The aim is to find, among 8 crystals of space group Immm, one with a band gap of 0.571 eV to within 0.060 eV. Each candidate was calculated in turn with PBEsol in GPAW 26.7.0. All structures were relaxed with PBE before these calculations.

The mean atomic mass is already known for each candidate:

| candidate | mean atomic mass (u) |
|---|---|
| Nb3CN2 | 53.12 |
| YSc2N3 | 36.81 |
| TiSi3O8 | 21.68 |
| Ag3BrCl2 | 79.07 |
| TiSn3O8 | 44.33 |
| TiGe3O8 | 32.81 |
| GeSn3O8 | 46.40 |
| Y3Ga9Pt2 | 91.74 |

The choice is guided by earlier results for crystals of space group Immm: in these, a higher mean atomic mass usually comes with a smaller band gap.

First up is Y3Ga9Pt2: its band gap comes out at 0.000 eV. Too low. A lower mean atomic mass should help, so Ag3BrCl2 (79.07 u) comes next, giving 0.612 eV. This meets the target of 0.571 eV, so it is the crystal in question.